The target is a minimum direct gap of 0.212 eV for GaInAsP (P3m1), with a tolerance of 0.005 eV. We vary the strain along [0001] under uniaxial stress and compute each setting with PBE in GPAW 26.7.0. A relaxation with PBEsol precedes these calculations and fixes the structures. We restrict the calculations to the settings -3, -2, -1 and 0 %, since the setup admits no others.

We start at 0 % and obtain 0.155 eV. With the first setting at the edge of the range and its value too low, the search has only one direction to go. It proceeds to -2 %, which gives 0.243 eV. A straight line through the last two runs reaches the target at about -1.3 %. The nearest available setting is -1 %, and it gives 0.209 eV. That meets the tolerance, so no further run is needed.